Target: an elastic constant C33 of 251.21 GPa ± 7.00 GPa. Candidates: 11 crystals that contain niobium. Method: PET-MAD-S 1.6, UPET, one candidate per run. For each candidate, the formation energy is already available from previous calculations, as follows.

```
candidate   structure  formation energy (eV/atom)
TiNbAl6        P4/mmm                       -0.45
HfTaNb2N4       P-6m2                       -1.48
NbAl3          I4/mmm                       -0.47
NbSi2          P6_222                       -0.53
NbS         NiAs type                       -1.10
NbVPC           P-6m2                       -0.83
Ta2NbC3         P-3m1                       -0.72
Nb5CN4           R-3m                       -1.06
Sc2Nb2CN3        R-3m                       -1.34
TaNbN            P3m1                       -0.94
HfTa2Nb2C5       R-3m                       -0.81
```

Earlier results for crystals that contain niobium show that those with a higher formation energy mostly have a lower elastic constant C33. This guides the choice of candidates.

Candidate 1: HfTa2Nb2C5. Result: 397.49 GPa. The result exceeds the target. The next candidate therefore has a higher formation energy: TiNbAl6 (-0.45 eV/atom), which gives 226.15 GPa. Too low. Moving to a lower formation energy, the search takes NbSi2, whose formation energy is -0.53 eV/atom, and obtains 395.31 GPa. Joining the two latest results by a straight line places the target near a formation energy of -0.46 eV/atom. NbAl3, with -0.47 eV/atom, is the nearest remaining candidate and yields 248.32 GPa. This crystal is therefore the one sought, and no further candidates are examined.